# Identification of a crystal with a target minimum direct gap among crystals that contain silicon

Which of the 12 crystals that contain silicon has a minimum direct gap of 2.98 eV? A result within 0.10 eV is accepted, and the minimum direct gap is obtained for each candidate separately from PBE+D3(BJ) calculations in VASP. All structures used here had been relaxed beforehand, with PBE. Below, each candidate is listed together with its known mean atomic mass.

| candidate | structure | mean atomic mass (u) |
|---|---|---|
| SiO2 | C222_1 | 20 |
| Si3N4 | I-43d | 20 |
| SiO2 | P4_12_12 | 20 |
| SiO2 | Pna2_1 | 20 |
| SiO2 | rutile | 20 |
| Si3Ge3N8 | R3 | 30 |
| SiGeO4 | P2_1 | 27 |
| SiO2 | P6_322 | 20 |
| SnSiO4 | C222_1 | 35 |
| SiGe3O8 | P2 | 31 |
| SiGeO4 | C222_1 | 27 |
| CaMgSi2O6 | C2/c | 22 |

For crystals that contain silicon, earlier results indicate that the minimum direct gap is mostly smaller where the mean atomic mass is higher. This trend is used in choosing the next candidate.

For SiO2 (rutile), taken first, the minimum direct gap comes out as 5.02 eV. As the result is too high, Si3Ge3N8 is taken next, its mean atomic mass of 30 u being higher. The calculation gives 2.91 eV. This result is within the tolerance of the target, so the search among the crystals is complete.